Calculations with PBEsol in Quantum ESPRESSO 7.5 are used to find a pressure for CsAgO (I4/mmm). At that setting, the lattice parameter a should equal 9.8433 Å within 0.0300 Å. Only the settings 0, 2, 4 and 6 GPa can be computed. Values between them are not available.

The first run, at 0 GPa, gives 10.1183 Å. So far the result is too high. It is known that pressure usually shortens the lattice parameters. The search therefore moves to 2 GPa. The value there is 9.8531 Å. The result is close enough to 9.8433 Å. The search is complete after two runs.